# The minimum direct gap across crystals of space group Pmm2 and how to locate a target value

Which of these 8 crystals of space group Pmm2 has a minimum direct gap of 1.9 eV, within 0.1 eV? We calculate the minimum direct gap with PW91 in GPAW, one candidate at a time. The structures used here had already been relaxed with another method, PBE. Here are the candidates together with their known mean atomic mass.

```
candidate    mean atomic mass (u)
BaCaHf2O6                   63.04
Mg2Hg2Te3Se                113.95
BaCaZr2O6                   45.59
BaCaTi2O6                   36.91
TiSnPb2O6                   67.70
MgZn2CdTe4                  97.23
CsInSO                      73.95
SrZrTiPbO6                  52.99
```

We can use what is known about crystals of space group Pmm2. In earlier results, those with a higher mean atomic mass mostly had a smaller minimum direct gap, and we choose the next candidate accordingly.

We start with BaCaHf2O6. Its minimum direct gap is 3.9 eV.

To bring the result down, we pick a crystal with a higher mean atomic mass, namely MgZn2CdTe4 at 97.23 u. The calculation gives 1.1 eV.

To bring the result up, we pick a crystal with a lower mean atomic mass, namely CsInSO at 73.95 u. The calculation gives 0.5 eV.

Here the rule of thumb fails: CsInSO takes us further from the target. The mean atomic mass alone does not decide the result, but we continue. Since we are below the target, we move to a lower mean atomic mass. The candidate is TiSnPb2O6 (67.70 u), and it gives 1.9 eV.

At 1.9 eV, TiSnPb2O6 meets the target of 1.9 eV, and the search ends after four runs.